A target minimum direct gap among crystals that contain cadmium

Which of 12 crystals that contain cadmium has a minimum direct gap of 3.31 eV, within 0.20 eV? The minimum direct gap is calculated for one candidate at a time with HSE06@PBE in GPAW 26.7.0. The crystal structures had been relaxed with PBEsol before these calculations.

The mean atomic mass of each candidate is already known:

```
candidate   structure  mean atomic mass (u)
ZnCd3S4          Cmmm                    66
CdBiS2Cl         Pnma                    84
Mg3CdF8          Cmmm                    28
Zn3CdO4          Amm2                    47
CdPtH6            R-3                    39
BaCdPF         P4/nmm                    75
Cd4HgTe5          I-4                   129
CdSnSe2           R3m                    97
Zn3CdSe2S2       P3m1                    66
Mg3CdF8          Pmmm                    28
Zn3CdSe4           Cm                    78
CdSO4          Pmn2_1                    35
```

In earlier results on crystals that contain cadmium, the minimum direct gap was mostly smaller for those with a higher mean atomic mass. This trend guides the choice.

We begin with CdBiS2Cl. Its minimum direct gap comes out as 2.89 eV. The last result is below the target, so Zn3CdSe4 follows, whose mean atomic mass of 78 u is lower. It yields 1.99 eV. The rule of thumb fails for Zn3CdSe4, whose result is further from the target. Since the mean atomic mass does not tell the whole story, the search continues. Since the value falls short of the target, we pick ZnCd3S4, with a lower mean atomic mass of 66 u. Its result is 1.13 eV. Contrary to what its mean atomic mass suggests, the value for ZnCd3S4 moved away from the target. Factors other than the mean atomic mass matter, and the search goes on. Since the value falls short of the target, we pick CdSO4, with a lower mean atomic mass of 35 u. Its result is 5.49 eV. A straight line through the last two results puts the target at a mean atomic mass of about 50 u. Of the remaining candidates, Zn3CdO4 comes nearest (47 u) and gives 1.94 eV. A linear estimate from the last two results places the target near a mean atomic mass of 42 u. The closest candidate left is CdPtH6, at 39 u, which yields 3.32 eV. That matches the target of 3.31 eV, and the search among the crystals stops here.